Calculations with PBE, run in the unnamed code, can tell us at which share of S replaced by Se the volume per atom of SnS2 (Fd-3m) comes to 27.192 Å³, within a tolerance of 0.200 Å³. It helps to keep in mind that the calculations cover just 0, 25, 62.5, 75 and 100 %, and nothing beyond these settings.

The search opens at 62.5 %, with a result of 26.770 Å³. This falls short of the target. One result alone cannot tell us the direction to go, so we try 25 % next and get 25.379 Å³. The last two points, joined by a straight line, suggest about 74 %. So the next run is at 75 %, the nearest setting, with a result of 27.242 Å³. This is close enough to the target of 27.192 Å³, so the search stops after three runs.

The following table gathers the runs from the account above, from first to last.

| share replaced (%) | volume per atom (Å³) |
|---|---|
| 62.5 | 26.770 |
| 25 | 25.379 |
| 75 | 27.242 |